For FeNiP (Pm), the biaxial strain in the (010) plane is varied until the maximum atomic spin moment comes to 2.03 μB within 0.01 μB, with each run calculated by PBE in VASP. At present, the calculations can be carried out at -2, -1, 0, +1 and +2 % only.

Starting at 0 %, the calculation gives 2.00 μB. Since the value is too low and a single run gives no direction, +2 % is tried next, with a result of 2.06 μB. From the last two runs, a straight line puts the target at about +1.0 %. Closest to that is +1 %, with a result of 2.03 μB. This meets the target: at +1 % the value is 2.03 μB, after three runs.